Worked exercise: using r2SCAN in VASP, determine the biaxial strain in the (0001) plane for which the density of Cd3TeSeS (P3m1) equals 5.46 g/cm³ to within 0.01 g/cm³. The calculations can be carried out only at the following settings: -1.5, 0, +1.5 and +3 %.

At +3 % the calculation gives 5.19 g/cm³. It is known that stretching a crystal usually lowers its density. With the present result too low, that points us towards 0 %, and the calculation there gives 5.37 g/cm³. A linear estimate from the last two runs puts the target at roughly -1.5 %. The nearest setting we can use is -1.5 %, and there the result is 5.46 g/cm³. The value is now close enough to 5.46 g/cm³, and no further runs are needed.